### On the choice of biaxial strain in the (001) plane that gives C (diamond) a desired maximum zone-centre phonon frequency without LO shift

For C (diamond), the aim is to find the biaxial strain in the (001) plane at which the maximum zone-centre phonon frequency without LO shift comes to 1345 cm⁻¹ within 2 cm⁻¹. Calculations with PBE+D4, carried out in the unnamed plane-wave code, settle the matter. The calculations, however, can be carried out only at the settings -1.5, -1, -0.5 and 0 %, and the answer must therefore be sought among these values.

The first run, at 0 %, gives 1305 cm⁻¹. The search began at an end of the available settings, where the result proved too low. With every remaining option on the opposite side, the natural next step was -1 %, and it produced 1331 cm⁻¹. On a linear estimate based on the last two runs the target lies at roughly -1.54 %. Of the settings available, -1.5 % comes closest, and there the result is 1344 cm⁻¹. That is close enough to 1345 cm⁻¹, so no further run is needed.